I tried to determine the strain along [001] under uniaxial stress at which ZrHf3N2 (Amm2) reaches a uniaxial stress of 7.01 GPa, allowing a deviation of 0.80 GPa. All runs were done with PBEsol in VASP. Runs were possible only at -2.4, -1.2, +1.2 and +2.4 %, so I had to choose from these values.

For a starting point I chose +1.2 %. This gave 3.78 GPa. The value so far was too low. Since more stretching needs more tensile stress, I moved to +2.4 %, which gave 7.27 GPa. The result is within the tolerance, which ended the search after two runs. From an interpolation between the runs, 7.01 GPa itself would be reached at about +2.31 %.